At which strain along [111] under uniaxial stress does the mean nearest-neighbour distance of Cu (fcc) hit 2.521 Å, within 0.001 Å? We find out by running r2SCAN calculations in the unnamed code. Keep in mind that the calculations can only be done at 0, +1, +2 and +3 %.

Starting point: 0 %, which gives 2.528 Å.

Too high at the very first setting, which was already at the edge of the range. So the search can only continue on one side, and +2 % is the next stop. It returns 2.515 Å.

From the last two runs, a linear estimate lands at about +1.1 %. The closest setting we can use is +1 %. Result: 2.521 Å.

The search ends here, since this is within the tolerance. Total: three runs.